**Finding the share of Si replaced by Sn that gives SiO2 (P6_3/mmc) a set volume per atom**

At which share of Si replaced by Sn would the volume per atom of SiO2 (P6_3/mmc) come to 22.152 Å³, within 0.600 Å³? We answered this with MS2 runs in VASP. Runs were possible only at 0, 25, 50, 75 and 100 %.

A first run at 25 % gave 19.340 Å³.

Too low, with no direction known from one run: the next run was at 50 % and gave 22.325 Å³. This met the target of 22.152 Å³ within the tolerance after two runs in total.